# A target minimum direct gap: choosing among crystals that contain nitrogen

Which of 11 crystals that contain nitrogen has a minimum direct gap of 0.646 eV, within 0.100 eV? We calculate the minimum direct gap for one candidate at a time, with r2SCAN+rVV10 in VASP 6.6.1. Each candidate's mean nearest-neighbour distance is known from earlier calculations and is shown below.

| candidate | structure | mean nearest-neighbour distance (Å) |
|---|---|---|
| GaH2N | P3m1 | 1.2950 |
| AlB2N3 | Cmcm | 1.5014 |
| BSbN2 | P-3m1 | 1.8296 |
| AlBN2 | Pmm2 | 1.5335 |
| ScInN2 | R3m | 2.1126 |
| B3PN2 | R32 | 1.5287 |
| YAl4GaN6 | P3m1 | 1.9196 |
| YSc4InN6 | Cm | 2.2281 |
| SiC2N4 | Pn-3m | 1.2692 |
| GaB2N3 | Cmcm | 1.5036 |
| Y6ScAlN8 | P2/m | 2.3508 |

For crystals that contain nitrogen, earlier results suggest that the minimum direct gap is mostly smaller when the mean nearest-neighbour distance is larger. We let this guide the search.

We start with ScInN2. Its minimum direct gap comes out as 1.658 eV.

Since the value is too high, the next candidate has a larger mean nearest-neighbour distance: Y6ScAlN8 with 2.3508 Å, giving 0.593 eV.

This is the crystal we were looking for.